## Tuning the density of VNiPt (C2/c) by biaxial strain in the (001) plane

This page records a search for the biaxial strain in the (001) plane that brings the density of VNiPt (C2/c) to 13.572 g/cm³ (tolerance 0.030 g/cm³), using PBEsol as implemented in VASP 6.6.1. The available settings are limited to -1.2, 0, +1.2 and +2.4 %.

A first calculation at 0 % gives a value of 13.331 g/cm³. The result up to this point is too low. Given that stretching a crystal usually lowers its density, the setting -1.2 % is taken next, and it gives 13.552 g/cm³. The result is within the tolerance, so no further runs are needed. The search required two runs in total.